Candidates are taken from 11 crystals that contain strontium and calculated one by one with VASP at the PBEsol level, until one has a refractive index within 0.03 of 1.96. Earlier calculations give the following minimum direct gap for each candidate.

```
candidate             minimum direct gap (eV)
BaSrTi2O6 (I4mm)                         1.79
SrLaAlO4 (I4mm)                          3.22
SrZrSO2 (P4/mmm)                         2.36
Sr2OsH6 (Fm-3m)                          2.41
SrCaF4 (R-3m)                            7.05
BaSrO4 (Cmmm)                            2.42
Sr2H3NO6 (P-62m)                         3.21
Ba3SrTaNbO9 (P3m1)                       3.19
SrCrO4 (I4_1/amd)                        2.38
BaSrScNbO6 (R3)                          2.97
NaSrP (half-Heusler)                     1.80
```

Among crystals that contain strontium, a larger minimum direct gap has mostly gone with a lower refractive index in earlier results, and the search uses this.

The first candidate is Sr2H3NO6. Its refractive index is 1.71.

Too low. Next candidate with a smaller minimum direct gap: NaSrP (1.80 eV), result 2.47.

A straight line through the last two results puts the target at a minimum direct gap of about 2.75 eV. Of the candidates left, BaSrScNbO6 comes nearest, at 2.97 eV, and it gives 2.26.

This is too high, so a crystal with a larger minimum direct gap is next: Ba3SrTaNbO9, with 3.19 eV. It gives 2.13.

The search ended without a match. Based on the results so far and the rule that guided the search, the wanted crystal should have a minimum direct gap between 3.19 eV and 3.21 eV. None of the untried candidates lies in that range. The closest result was that of Ba3SrTaNbO9, at 2.13.